Searching crystals that contain tin for a target transverse speed of sound

The goal is a transverse speed of sound of 2.0 km/s, within 0.1 km/s, among 11 crystals that contain tin. Each candidate is calculated in turn, using SevenNet-l3i5 in SevenNet 0.13.0.

For each candidate, the volume per atom from earlier calculations is as follows.

```
candidate,structure,volume per atom (Å³)
ZrSi2SnO8,I-4m2,11.2
Mg2SiSnO6,Cm,12.1
Si3Sn,P-4m2,24.0
Cu5AuSn6,P-3m1,20.0
Ti2SnPb3O9,Pmm2,14.7
FeRu5Sn6,C2/m,19.6
Si3Sn7,R3m,31.2
La2SnPbO6,R-3,16.6
Th5Sn3,P6_3/mcm,31.1
CuAgSn3,P3m1,23.4
SiGe2Sn3N8,C2,13.2
```

The choice is guided by earlier results for crystals that contain tin: where the volume per atom is larger, the transverse speed of sound is mostly lower.

We start with Mg2SiSnO6, which gives 3.3 km/s. The value lies above the target. Next is Cu5AuSn6, whose volume per atom of 20.0 Å³ is larger, and it gives 1.5 km/s. The linear estimate from the last two results is a volume per atom of about 17.8 Å³. La2SnPbO6, with 16.6 Å³, is nearest among those left and gives 2.3 km/s. A straight line through the last two results puts the target at a volume per atom of about 17.9 Å³. Of the candidates left, FeRu5Sn6 comes nearest with 19.6 Å³, and it gives 2.0 km/s. Here the search ends, since this is the crystal that was looked for.